# Selection from crystals of space group Immm by bulk modulus

The search covers 12 crystals of space group Immm, with the aim of finding a bulk modulus of 279 GPa (tolerance 10 GPa). Candidates were calculated one after another with PET-OMAD-S in UPET. The table below lists the volume per atom of each candidate as known from earlier calculations.

```
candidate   volume per atom (Å³)
Zr3CN2                     12.10
Li9BiSb2                   17.48
Ti3CN2                      9.46
Nb5C2N3                    10.76
Sc2TeS2                    24.13
Li9Bi2Sb                   17.93
La3Mo2N3O4                 13.45
YIn2N3                     13.17
NiCu2                      10.92
W3GeO8                     10.71
Y2InN3                     13.75
LaY2Se3                    24.38
```

The choice of candidates relied on earlier results for crystals of space group Immm, in which the bulk modulus is mostly lower where the volume per atom is larger.

For Li9BiSb2, the first candidate, the calculated bulk modulus is 31 GPa.

This is below the target, so a crystal with a smaller volume per atom was chosen next: Ti3CN2, whose volume per atom is 9.46 Å³. It gives 274 GPa.

With this result within the tolerance, the search is complete. It required two runs.